Among 8 crystals that contain niobium, we search for a formation energy of −0.90 eV/atom, with a tolerance of 0.03 eV/atom. The formation energy is calculated for one candidate after another, with PBE+D3(BJ) in VASP.

The table below lists the mean nearest-neighbour distance of each candidate. These values come from earlier calculations.

\begin{tabular}{lrr}
\hline
candidate & structure & mean nearest-neighbour distance (Å) \\
\hline
NbTeSe & P-6m2 & 2.6941 \\
TiNbS4 & P-3m1 & 2.4369 \\
Nb3WS8 & Imm2 & 2.4402 \\
ScNbSe2S2 & C2/m & 2.5190 \\
Nb2W2Se3S5 & P3m1 & 2.4670 \\
NbWSeS3 & C2/m & 2.4414 \\
NbPtSe4 & P2/m & 2.5537 \\
NbPtTe4 & C2/m & 2.7339 \\
\hline
\end{tabular}

I used a trend from earlier results for crystals that contain niobium. In these, a larger mean nearest-neighbour distance mostly comes with a higher formation energy.

1. The first candidate is NbPtSe4. Its formation energy comes out as −0.44 eV/atom.
2. The result is above the target. The next candidate should have a smaller mean nearest-neighbour distance. We choose TiNbS4, at 2.4369 Å. It gives −1.28 eV/atom.
3. A straight line through the last two results puts the target at a mean nearest-neighbour distance of about 2.4897 Å. Of the crystals left, Nb2W2Se3S5 comes closest, at 2.4670 Å. It gives −0.90 eV/atom.

This is within the tolerance. So this crystal is the one, found after three runs.